The aim here is to find the pressure at which Sb (Pm-3m) attains a change in volume per atom of -9.794 %, to within 0.300 %. The answer comes from calculations with r2SCAN, run in GPAW. Calculations are available only at the following settings: 2, 4, 6 and 8 GPa.

An initial run is made at 2 GPa, and it gives -3.128 %. Since the first run already used an extreme setting and its result came out too high, there was no choice about the direction of the next step. That step was 4 GPa, with a result of -5.691 %. A linear estimate from the two most recent results points to roughly 7.2 GPa. The closest setting that can be used is 8 GPa, and it yields -9.923 %. This meets the target within the tolerance, and three runs were needed in all.